At which biaxial strain in the (010) plane does the minimum direct gap of MgGeO3 (Cmcm) reach 2.882 eV, within 0.030 eV? We answer this with PBEsol calculations in the unnamed plane-wave code. The accessible settings are restricted to -2, -1, 0, +1 and +2 %.

The run at +2 % returns 2.455 eV. The first run, at an extreme setting, gave a value too low, so only settings on one side remain. 0 % is next and gives 2.791 eV.

The last two results, joined by a straight line, meet the target near -0.5 %. At -1 %, the closest available setting, the value is 2.954 eV. No setting meets the target of 2.882 eV. It lies between the results for the neighbours -1 % and 0 %, both outside tolerance. -1 % comes closest, at 2.954 eV, and a straight line between the two gives about -0.6 %.